**Searching crystals of three elements for a target band gap**

We search 14 crystals of three elements for one with a band gap of 2.505 eV to within 0.100 eV, running PBEsol+D3 calculations in SIESTA one candidate at a time. Structural relaxation was done in a separate step with PBE+D3(BJ), ahead of these calculations. The candidates and their mean atomic mass, which is known in advance, are as follows.

| candidate | structure | mean atomic mass (u) |
|---|---|---|
| Ga4Se3S | P-6m2 | 68 |
| Bi2SbTe3 | P3m1 | 154 |
| Ga2TeSe | R3m | 87 |
| Cd3Sn5O8 | P4mm | 66 |
| GeSn4Se10 | P-3m1 | 89 |
| MgIn2Se4 | R-3m | 81 |
| AlB3N4 | Imm2 | 14 |
| GeSeS | P3m1 | 61 |
| In2SeS | P-3m1 | 85 |
| Ga4Se3S | P3m1 | 68 |
| Mg3Sn5O8 | P4mm | 50 |
| Sn2Se3S | C2/m | 84 |
| ZnGa2S4 | I-4 | 48 |
| GaTlS2 | P3m1 | 85 |

We let earlier results for crystals of three elements guide the choice. In those, the ones with a higher mean atomic mass mostly have a smaller band gap.

1. The first candidate is MgIn2Se4, with a band gap of 0.282 eV.
2. Since the result is below the target, we pick a crystal with a lower mean atomic mass, namely AlB3N4 (14 u). It gives 2.935 eV.
3. With the result above the target, the next choice is Mg3Sn5O8, which has a higher mean atomic mass of 50 u. Its result is 0.962 eV.
4. With the result below the target, the next choice is ZnGa2S4, which has a lower mean atomic mass of 48 u. Its result is 2.527 eV.

This crystal is the one we were looking for, and the search stops here.